Runs with rev-vdW-DF2 in VASP search for the share of Te replaced by S that brings the volume per atom of Bi5SbTe9 (Cm) to 26.015 Å³, within 0.400 Å³. The available settings are 0, 11.1, 55.6, 77.8 and 100 %, and nothing in between can be run.

Run one: 77.8 %, giving 27.823 Å³.

Above target. A second run at 100 % is needed to see the direction, and it gives 25.898 Å³.

This lies within the tolerance. Done in two runs.